This search goes through 10 crystals that contain phosphorus to find one whose estimated Vickers hardness is 5.0 GPa, within 0.1 GPa. Candidates are run one at a time with r2SCAN in the unnamed code.

We start from the formation energy of the candidates, taken from earlier calculations and collected in the table below.

\begin{tabular}{lrr}
\hline
candidate & structure & formation energy (eV/atom) \\
\hline
GaIn3SbP3 & R3m & -0.3041 \\
AlGaInP3 & Cm & -0.5238 \\
Ga5AsP3N & Imm2 & -0.3871 \\
InBSbP & R3m & 0.0276 \\
Al3AsP2 & P3m1 & -0.7028 \\
In6Sb3AsP2 & Pmm2 & -0.2664 \\
AlIn3P3N & P3m1 & -0.2724 \\
In3Sb2P & I-4m2 & -0.2251 \\
In3SbP2 & I-4m2 & -0.2706 \\
In3AsP2 & Imm2 & -0.3784 \\
\hline
\end{tabular}

Earlier results for crystals that contain phosphorus show that those with a higher formation energy mostly have a lower estimated Vickers hardness. This guides which candidate to try next.

The first candidate is In6Sb3AsP2, and its estimated Vickers hardness comes out as 3.9 GPa. That is too low, so the next candidate has a lower formation energy: Ga5AsP3N, with −0.3871 eV/atom. It gives 9.0 GPa. Drawing a straight line through the last two results, we expect the target near a formation energy of −0.2924 eV/atom. The closest remaining candidate is GaIn3SbP3 at −0.3041 eV/atom, which gives 5.1 GPa. That settles it after three runs: this crystal is the one we were looking for.